# Tuning the electron affinity of Ge (P6_3/mmc) by thickness of a hydrogen-capped film with (11-20) faces

This section determines, by SCAN calculations in VASP, the thickness of a hydrogen-capped film with (11-20) faces for which the electron affinity of Ge (P6_3/mmc) is 2.6 eV, within 0.1 eV. These calculations used structures relaxed in advance with r2SCAN. Calculations can be carried out only at the following settings: 4, 6, 8 and 10 Å.

The first run, at 10 Å, gives 3.3 eV. At the limit of the range the value obtained was higher than required. The search therefore moves inward to 6 Å, for which the calculation gives 2.9 eV.

The direction was correct, though the step was too small. At 4 Å, further along, the result is 2.6 eV. As this is within the tolerance of the target value, no further runs were made. The search required three runs.